## Search over biaxial strain in the (11-20) plane for a target in-plane stress of W4Mo3N7 (P-6m2)

The question addressed is at which biaxial strain in the (11-20) plane the in-plane stress of W4Mo3N7 (P-6m2) reaches −20.4 GPa, within 2.0 GPa. This is answered by PBEsol calculations in VASP. Calculations can be carried out only at the following settings: -2.4, -1.2, +1.2 and +2.4 %.

A first run was made at +2.4 %, giving 17.5 GPa. The value obtained so far is too high. Since more stretching needs more tensile stress, the next run is made with +1.2 %, which gives 9.2 GPa. Drawing a straight line through the last two results gives about −3.1 % for the target. At −2.4 %, the nearest setting available, −20.7 GPa was found. The tolerance is met, so the search is ended here.